# Target pressure of CdSe (wurtzite): search over biaxial strain in the plane normal to [001]

Runs with PBE in the unnamed code determine at which biaxial strain in the plane normal to [001] the pressure of CdSe (wurtzite) comes to 0.43 GPa, within 0.06 GPa. No settings other than -3, -2.4, -1.8, -1.2 and −0.6 % are available for runs.

First run at −1.8 %: 0.96 GPa. The current value is too high. It is known that stretching a crystal lowers the pressure in it. The next setting is therefore −0.6 %, giving 0.31 GPa.

The target is enclosed by the runs at −1.8 % and −0.6 %. The run at −1.2 % yields 0.63 GPa. Between the neighbouring settings −1.2 % and −0.6 % the result passes 0.43 GPa without either coming within the tolerance. The nearest result is 0.31 GPa, for −0.6 %. A straight line between the two gives the target at about −0.82 %.

For reference, the complete sequence of runs is tabulated below.

```
strain (%)	pressure (GPa)
-1.8	0.96
-0.6	0.31
-1.2	0.63
```